Target: a minimum direct gap of 0.4 eV within 0.1 eV. Candidates: 11 crystals of space group P3m1. Calculations: HSE06, VASP, one at a time. Before these calculations, the structures had been relaxed with r2SCAN.

Known in advance, the mean atomic mass of every candidate:

```json
[
  {"candidate": "Zn5CdO6", "mean atomic mass (u)": 45},
  {"candidate": "AlSiP", "mean atomic mass (u)": 29},
  {"candidate": "AlGaInN3", "mean atomic mass (u)": 42},
  {"candidate": "Cd2HgTe3", "mean atomic mass (u)": 135},
  {"candidate": "Cd2HgSe3", "mean atomic mass (u)": 110},
  {"candidate": "ZnCd2Hg3Te6", "mean atomic mass (u)": 138},
  {"candidate": "Y3Sc2InN6", "mean atomic mass (u)": 46},
  {"candidate": "TiAlCN", "mean atomic mass (u)": 25},
  {"candidate": "Ga2In4As3P3", "mean atomic mass (u)": 76},
  {"candidate": "Ga6SbAs3P2", "mean atomic mass (u)": 69},
  {"candidate": "Cd2HgS3", "mean atomic mass (u)": 87}
]
```

Among crystals of space group P3m1, a higher mean atomic mass has mostly gone with a smaller minimum direct gap in earlier results. The choice of candidate follows this trend. First candidate: Ga2In4As3P3, with a minimum direct gap of 0.8 eV. Since the last result is too high, the next candidate has a higher mean atomic mass: Cd2HgS3, at 87 u, giving 1.4 eV. Against the rule of thumb, Cd2HgS3 moved the result away from the target. Mean atomic mass alone does not decide, and the search goes on. Since the last result is too high, the next candidate has a higher mean atomic mass: ZnCd2Hg3Te6, at 138 u, giving 0.4 eV. This crystal is the one sought, and the search ends.